For ZnSiP2 (chalcopyrite), the uniaxial strain along x is varied until the volume per atom is within 0.03 Å³ of 19.62 Å³. All runs use PBE in the unnamed code. Runs exist for 0, +0.75, +1.5, +2.25 and +3 % only. Other settings are not covered.

A first calculation at 0 % gives 19.34 Å³. The current value is too low. Since stretching a crystal usually gives it more volume, the next setting is +1.5 %, which gives 19.63 Å³. This value meets the target within the tolerance, and the search is finished after two runs.